Biaxial strain in the (100) plane and the strain normal to the plane of W2MoSi6 (C222)

The task is to find the biaxial strain in the (100) plane that brings the strain normal to the plane of W2MoSi6 (C222) to -0.90 %. A deviation of up to 0.10 % is accepted. We use PBEsol in the unnamed code. We can compute results at -2.4, -1.2, +1.2 and +2.4 %, and at no other setting.

A first run at -1.2 % gives 0.61 %. The value so far is too high. It is known that a crystal that is stretched in a plane usually gets thinner across it. The next run therefore used +1.2 % and gave -0.58 %. Drawing a straight line through the last two results gives about +1.8 %. The run at +2.4 %, the nearest setting, yields -1.13 %. The search stops here with no match. The results for +1.2 % and +2.4 % enclose the target of -0.90 %, but neither is close enough. Of the two, +2.4 % is closer, with -1.13 %. A linear estimate puts the target at about +1.9 %.